### The lattice parameter a of MgSn3O4 (P4mm) as a function of pressure

For MgSn3O4 (P4mm), we seek the pressure at which the lattice parameter a equals 3.865 Å within 0.001 Å, using rev-vdW-DF2 calculations in VASP. For reference, the available settings are 0, 0.5, 1 and 1.5 GPa, and no others.

At 1 GPa, the first calculation yields 3.861 Å. The current value is too low. From physics, pressure usually shortens the lattice parameters, so the search steps to 0.5 GPa. This gives 3.865 Å. That is close enough to the target of 3.865 Å, and the search stops here.